The task is to find the thickness of a film with (001) faces that gives CoNiSi2 (P2_1) a density of states near the Fermi level of 0.492 states/eV per atom, to within 0.004 states/eV per atom. The runs use PBE in CP2K. Calculations are available only at the following settings: 4.5, 8.9, 13.4 and 17.9 Å.

A first calculation at 4.5 Å yields 0.574 states/eV per atom.
Starting at an extreme setting gave a value above the target. The remaining candidates therefore all lie on one side, and 13.4 Å is tried next. The result is 0.495 states/eV per atom.
That falls within the tolerance, which ends the search. It took two runs in total.